We wish to know the pressure at which the band gap of LiSbO2 (P3m1) comes to 1.172 eV, give or take 0.020 eV. Calculations with PBE+D3, carried out in Quantum ESPRESSO, will settle the question. The settings at which a run can be made are 0, 1, 2 and 4 GPa, and none besides.

We begin at 0 GPa and obtain 1.433 eV.

The opening run, at an extreme setting, gave too high a value. That leaves settings on a single side. Next is 2 GPa, with a result of 1.178 eV. This meets the target of 1.172 eV within the tolerance, and the search ends after two runs.